**Finding the biaxial strain in the (001) plane that gives TaAlCoRu (P4mm) the density of states near the Fermi level we want**

Our task is to find the biaxial strain in the (001) plane at which TaAlCoRu (P4mm) has a density of states near the Fermi level of 0.61 states/eV per atom, within 0.01 states/eV per atom. We shall do this by running PBEsol calculations in the unnamed code. We are limited to a fixed set of settings here, namely -0.75, 0, +0.75 and +1.5 %, so no other values can be chosen.

Starting at 0 %, we obtain 0.57 states/eV per atom.

We are below the target, and we cannot tell from one result which way to go. A run at -0.75 % gives 0.61 states/eV per atom. This is within the tolerance, so the search ends here.